Question: what pressure gives Na2LiSc3S6 (P2/m) a volume per atom of 18.0 Å³, within 0.2 Å³? Runs at several settings with RPBE in SIESTA 5.4.2 answer it. Possible runs are restricted to the settings 0, 5, 10 and 20 GPa.

A first calculation at 0 GPa gives 19.3 Å³.

The value so far is too high. Since pressure lowers the volume per atom, the next setting should lie on the side that corrects this, so the next run uses 10 GPa. It gives 17.1 Å³.

The linear estimate from the last two runs is about 5.9 GPa. The nearest setting that can be used is 5 GPa. It gives 18.0 Å³.

This is within the tolerance, so the search stops here.

The runs made so far are gathered in the following table, in order.

| pressure (GPa) | volume per atom (Å³) |
|---|---|
| 0 | 19.3 |
| 10 | 17.1 |
| 5 | 18.0 |